**Which of the films with (100) faces that contain nitrogen has the wanted ionisation energy**

We seek, among 11 films with (100) faces that contain nitrogen, a crystal with an ionisation energy of 5.51 eV. A deviation of 0.20 eV is accepted. Each candidate is calculated separately with LDA, using SIESTA. The crystal structures had been relaxed beforehand with PBEsol. Each candidate's band gap is available from earlier calculations. These values appear in the table that follows.

| candidate | crystal structure | film | band gap (eV) |
|---|---|---|---|
| Ga3AsN2(100) | Imm2 | 3.4 Å | 2.450 |
| TaNO(100) | C2/m | 6.2 Å | 2.254 |
| YSc2InN4(100) | I-4m2 | 4.6 Å | 1.031 |
| Sc3In2N5(100) | C2/m | 9.3 Å | 0.256 |
| ZnGeN2(100) | Pna2_1 | 10.9 Å | 1.152 |
| Mg2SiSnN4(100) | I-4 | 4.7 Å | 0.890 |
| Y2Sc3N5(100) | C2/m | 19.0 Å | 0.344 |
| MgGeN2(100) | Pna2_1 | 13.7 Å | 1.424 |
| AlNO4(100) | P2_1 | 7.8 Å | 2.066 |
| Si2CN4(100) | Aea2 | 13.8 Å | 3.592 |
| InAlN2(100) | Pna2_1 | 11.4 Å | 1.070 |

The choice is guided by a trend. For films with (100) faces that contain nitrogen, those with a larger band gap mostly show a higher ionisation energy.

The first candidate is AlNO4(100). Its ionisation energy comes out as 8.21 eV. This is too high. The next candidate should have a smaller band gap. We take Y2Sc3N5(100), with a band gap of 0.344 eV. It gives 2.93 eV. A straight line through the last two results puts the target at a band gap of about 1.185 eV. Of the remaining candidates, ZnGeN2(100) comes nearest, at 1.152 eV. It gives 5.64 eV. This crystal meets the requirement, and the search ends.